For LuGaAsP (Pmm2) we ask which biaxial strain in the (010) plane gives a strain normal to the plane of -1.3 % within 0.1 %. The answer comes from a series of PBEsol calculations carried out in VASP 6.6.1. Keep in mind that runs are possible only at -1.6, -0.8, +0.8 and +1.6 %.

We begin with -1.6 %, which gives 1.6 %. So far the result is too high. We know that a crystal that is stretched in a plane usually gets thinner across it, and this tells us which side to move to. The next setting is +0.8 %, and it gives -0.7 %.

A straight line through the last two runs reaches the target at about +1.43 %. The nearest setting available is +1.6 %, and it gives -1.3 %. Since this lies within the tolerance, we stop here.